The search looks among 9 crystals that contain oxygen for one with a band gap of 0.47 eV, within 0.10 eV. Candidates are calculated one by one with r2SCAN+D3(BJ) in GPAW. Structures used here come from an earlier relaxation with r2SCAN. For each candidate, the mean atomic mass is known in advance:

| candidate | mean atomic mass (u) |
|---|---|
| GeO2 (I-42d) | 34.88 |
| Ag2SnPbO4 (P-6m2) | 75.71 |
| Sr2AlBiO6 (Fm-3m) | 50.72 |
| RbAgO (I4/mmm) | 69.78 |
| Na2GeO3 (Cmc2_1) | 27.77 |
| CdAgHCO3 (P-6m2) | 40.19 |
| Mg3ZnO4 (P-43m) | 25.29 |
| Ga2O3 (R-3c) | 37.49 |
| GeO2 (rutile) | 34.88 |

Earlier results for crystals that contain oxygen show that those with a higher mean atomic mass mostly have a smaller band gap. This trend guided the choice of candidates.

The first candidate is GeO2 (rutile), with a band gap of 2.32 eV.

Too high, so the search moves to a higher mean atomic mass. Sr2AlBiO6, with 50.72 u, gives 0.97 eV.

With the value too high, the next candidate is RbAgO, with a higher mean atomic mass (69.78 u). It yields 1.85 eV.

RbAgO goes against the rule of thumb and moves away from the target. Other factors than the mean atomic mass play a part, and the search goes on. Since the value is above the target, Ag2SnPbO4 is chosen for its higher mean atomic mass of 75.71 u. Its result is 0.43 eV.

This crystal satisfies the target, and no further candidates are needed.